At which biaxial strain in the (0001) plane does the mean nearest-neighbour distance of CdHgS2 (P3m1) reach 2.6002 Å, within 0.0020 Å? Calculations with PET-OMat-S in UPET 0.3.1 answer this. Runs can only be done at -1.2, 0, +1.2 and +2.4 %.

The first run, at -1.2 %, gives 2.5684 Å. The current result is too low, and stretching a crystal usually moves its atoms apart. The search therefore continues with +1.2 %, which gives 2.5917 Å.

A straight line through the last two points crosses the target at about +2.1 %. Of the available settings, +2.4 % is nearest. It gives 2.6003 Å. That lies within the tolerance around the target of 2.6002 Å. The search stops here.